Sought is the one among 13 crystals of space group P4/mmm whose density equals 5.254 g/cm³ within 0.200 g/cm³. Each candidate is calculated in turn with SevenNet-0 using SevenNet 0.13.0. Known values of mean atomic mass for all candidates:

```
candidate    mean atomic mass (u)
LaTiSeO2                    59.55
LaAl2FeO6                   34.47
Sr3Hf2NbO9                  57.12
Ba2ZrHfO6                   64.04
Ca2SnPbO6                   50.21
Cd2Sn2TeSe3                103.34
Mg2HfTiO6                   37.10
Sr2NbSbO6                   48.59
BaSr2Zr3O9                  48.68
HfSnSO2                     72.25
FeNiPt2                    126.17
Au4BrCl3                   121.77
NbInGe2O6                   44.90
```

In earlier results for crystals of space group P4/mmm, those with a higher mean atomic mass were mostly the ones with a higher density. This is used to pick the next candidate.

The search begins with HfSnSO2, which gives 6.998 g/cm³.

The next candidate, Ca2SnPbO6, has a lower mean atomic mass (50.21 u), as the last result was too high. It gives 5.817 g/cm³.

A straight line through the last two results puts the target at a mean atomic mass of about 39.70 u. Of the candidates left, Mg2HfTiO6 comes nearest (37.10 u), and it gives 4.964 g/cm³.

Linear estimate from the last two results: a mean atomic mass of about 41.56 u. Nearest among those left is NbInGe2O6 with 44.90 u. Its result is 5.403 g/cm³.

That is close enough to 5.254 g/cm³, so the search stops after four runs.